Aim: the biaxial strain in the (001) plane that brings the volume per atom of TiVW2O8 (Immm) to 10.50 Å³, within 0.04 Å³. Method: PBE in the unnamed plane-wave code. The set of settings I can compute is fixed to -2.4, -1.2, 0, +1.2 and +2.4 %, and no other setting can be checked.

The first run, at 0 %, gives 10.94 Å³. The result so far is too high. Since stretching a crystal usually gives it more volume, I move to -2.4 %, which gives 10.51 Å³. With this the target is met, and I close the search after two runs.